The target is a minimum direct gap of 3.738 eV for GeC (zinc blende), to within 0.030 eV. The setting varied is strain along [111] under uniaxial stress, and each run uses G0W0@PBE in ABINIT 10.8.3. The geometries used here come from an earlier relaxation with PBE. Of all possible settings, only 0, +1.2, +2.4 and +3.6 % are covered by calculations.

Starting at 0 % yields 3.875 eV. Too high a value at the very first setting, which lies at one end of the range, leaves settings on one side only. Of these, +2.4 % is tried next and gives 3.542 eV. The last two runs, joined by a straight line, point to roughly +1.0 %. +1.2 % is the closest setting available and yields 3.723 eV. Here the result is close enough to 3.738 eV to fall within the tolerance, which ends the search.